The search concerned NiAs (NiAs type): at which pressure would its Fermi velocity be 5.47 ×10⁵ m/s, within 0.02 ×10⁵ m/s? It was carried out with PBE in VASP 6.6.1. Only the settings 0, 2.5, 5 and 10 GPa were open to calculation.

Starting at 2.5 GPa, the calculation gave 5.37 ×10⁵ m/s.

As the result lay below the target and the direction was not yet known, a second run was made at 5 GPa. This gave 5.46 ×10⁵ m/s.

This result met the target of 5.47 ×10⁵ m/s within the tolerance, which ended the search after two runs.